Searching among crystals that contain magnesium for a target volume per atom

To find the crystal among 12 crystals that contain magnesium whose volume per atom is 20.817 Å³, within 0.800 Å³, the candidates were calculated one by one with UPET at the PET-OMat-S level. For each candidate, the mean atomic mass is already known, as shown in the table below.

```json
[
  {"candidate": "Mg2SeS", "structure": "Ima2", "mean atomic mass (u)": 39.91},
  {"candidate": "Mg3HgSeS3", "structure": "P3m1", "mean atomic mass (u)": 56.08},
  {"candidate": "CaMgSi2O6", "structure": "C2/c", "mean atomic mass (u)": 21.65},
  {"candidate": "Mg2MnB6", "structure": "C2/m", "mean atomic mass (u)": 18.71},
  {"candidate": "Mg3Pt3As4", "structure": "P-43m", "mean atomic mass (u)": 95.78},
  {"candidate": "MgCd4Te5", "structure": "I-4m2", "mean atomic mass (u)": 111.19},
  {"candidate": "MgGeN2", "structure": "I-42d", "mean atomic mass (u)": 31.24},
  {"candidate": "MgSiSbAs", "structure": "I2_12_12_1", "mean atomic mass (u)": 62.27},
  {"candidate": "Mg4TiSiO8", "structure": "P3m1", "mean atomic mass (u)": 21.51},
  {"candidate": "Mg3Ge", "structure": "P6_3/m", "mean atomic mass (u)": 36.39},
  {"candidate": "MgHgO2", "structure": "P3m1", "mean atomic mass (u)": 64.22},
  {"candidate": "Ca3Gd2Mg3", "structure": "R-3m", "mean atomic mass (u)": 63.46}
]
```

For crystals that contain magnesium, earlier results indicate that a higher mean atomic mass usually goes together with a larger volume per atom. This helped in deciding which candidate to try.

1. The first calculation was done for Ca3Gd2Mg3, and the result is 32.295 Å³.
2. As this is too high, a crystal with a lower mean atomic mass was needed, so CaMgSi2O6 (mean atomic mass of 21.65 u) came next and gave 11.425 Å³.
3. According to a straight line through the last two results, a mean atomic mass of about 40.47 u should meet the target. The closest of the remaining crystals is Mg2SeS, with 39.91 u, which gives 24.979 Å³.
4. From a linear estimate based on the last two results, the target lies at a mean atomic mass of about 34.30 u. I therefore chose Mg3Ge, the nearest remaining candidate with 36.39 u, which gives 21.032 Å³.

As this falls within the allowed deviation from 20.817 Å³, this crystal is the one that was sought, and the search stopped here.